Finding the share of F replaced by H that gives K3TeF (Pm-3m) the wanted lattice parameter c

We want to find the share of F replaced by H at which K3TeF (Pm-3m) has a lattice parameter c of 9.06 Å, within 0.01 Å. The runs are done with PET-MAD-S 1.6 in UPET. Keep in mind that calculations are available only at 0, 33.3, 66.7 and 100 %, so the answer has to be one of these settings.

The calculation at 66.7 % comes out at 9.15 Å.

The value is above the target. With only one point we cannot yet tell the direction, so we try 0 %, which gives 9.06 Å.

This is within the tolerance, so the search stops here.